**Choosing among crystals that contain selenium to match a set effective hole mass**

This page records a search among 10 crystals that contain selenium for an effective hole mass of 0.136 mₑ, with a tolerance of 0.030 mₑ. Each candidate is calculated in turn with PBEsol in GPAW. For the structures, we used geometries relaxed with r2SCAN+D3(BJ).

The table below lists the minimum direct gap for each candidate, taken from earlier calculations.

\begin{tabular}{lr}
\hline
candidate & minimum direct gap (eV) \\
\hline
Mo3TeSeS4 (Cm) & 1.4 \\
Pt2SnSe4S2 (C2) & 0.7 \\
MoTeSe (P-3m1) & 1.2 \\
MoSe2 (P6\_3/mmc) & 1.4 \\
BiSbTeSe2 (R3m) & 0.5 \\
Hf3SeS5 (R3) & 1.4 \\
GaInTeSe (R3m) & 0.4 \\
Mo4Se7S (Cm) & 1.3 \\
ScSbTe2Se (P2\_1/m) & 0.9 \\
Ga2In2Se3S (P3m1) & 0.6 \\
\hline
\end{tabular}

In earlier work on crystals that contain selenium, the effective hole mass has generally been larger where the minimum direct gap is larger, so we pick candidates with that in mind.

The first candidate is ScSbTe2Se, and its effective hole mass comes out as 0.504 mₑ. Too high, then, so we look for a smaller minimum direct gap and pick GaInTeSe (0.4 eV). The result is 0.157 mₑ. This crystal is the one sought, which ends the search after two runs.